Selection of a crystal with a target band gap from crystals that contain sulfur

From a set of 13 crystals that contain sulfur, a crystal with a band gap of 2.67 eV, allowing a deviation of 0.10 eV, is to be found. Each candidate is calculated individually in VASP 6.6.1 at the PBE level. The formation energy of each candidate, known from earlier calculations, is listed below.

| candidate | formation energy (eV/atom) |
|---|---|
| NaLi2Ga3Se3S3 (P31m) | -0.77 |
| Sc3CuTe2S3 (P-62m) | -1.03 |
| Pb6SeS5 (P-3m1) | -0.55 |
| PtSn3S8 (R-3m) | -0.38 |
| Mg3SeS2 (P3m1) | -1.36 |
| Y2NbTe2S (P-3m1) | -0.99 |
| BeBi3PS4 (P-43m) | -0.18 |
| AlInS3 (C2/m) | -0.74 |
| ZnCd3Se2S2 (Fmm2) | -0.65 |
| HfTi2PbS6 (P4/mmm) | -0.72 |
| Hg2TeS (Cm) | -0.11 |
| CaMgS2 (R-3m) | -1.77 |
| HfMo2SnS8 (C2/m) | -0.71 |

For crystals that contain sulfur, it is known from earlier results that a higher formation energy is mostly accompanied by a smaller band gap. This trend is used to select the next candidate.

The calculation of Hg2TeS is carried out first and gives 0.00 eV. A lower formation energy is sought in the next candidate because the last result lies below the target. This leads to Mg3SeS2, with -1.36 eV/atom, which gives 2.63 eV. The search ends here, since this crystal reaches the target of 2.67 eV within the tolerance after two runs.